Biaxial strain in the (001) plane as a means to set the minimum direct gap of Cs2Sn2Br3Cl3 (Pmm2)

This section finds the biaxial strain in the (001) plane at which Cs2Sn2Br3Cl3 (Pmm2) has a minimum direct gap of 1.41 eV, within 0.02 eV. The runs use HSE06 in the unnamed code. All structures had first been relaxed with r2SCAN. The calculations cover only the settings -2.4, -1.2, 0, +1.2 and +2.4 %.

The first run, at −2.4 %, gives 1.05 eV. Too low a result at the end of the range leaves only one direction open. The first run gave such a result. The next run therefore uses 0 %. It yields 1.38 eV.

The direction was right, but the step was too small. A run further on, at +1.2 %, gives 1.47 eV. Between 0 % and +1.2 % there is no further setting. The target of 1.41 eV falls between their results, but neither lies within the tolerance. So the search stops here. The closer one is 0 %, giving 1.38 eV. A linear estimate places the target at about +0.4 %.